For WO3 (P6/mmm), the pressure that gives a band gap of 0.650 eV within 0.003 eV is determined with PBEsol, using VASP. Calculations can be carried out at 0, 5, 10, 15 and 20 GPa and at no other settings.

The initial calculation is performed at 0 GPa and yields 0.578 eV. 10 GPa was chosen next and gave 0.624 eV. It was selected because the first run, made at an extreme setting, gave a value that was too low, which leaves only the settings on one side.

A straight line through the last two runs reaches the target at about 15.7 GPa. The nearest available setting, 15 GPa, gives 0.643 eV. The direction of the last step was correct, though not sufficient. At 20 GPa, further along, 0.659 eV is obtained. Between the adjacent settings 15 GPa and 20 GPa the result passes 0.650 eV, but neither run is within the tolerance. The search therefore ends with no setting found. 0.643 eV, for 15 GPa, is the closest value, and a straight line between the two results reaches 0.650 eV at about 17.2 GPa.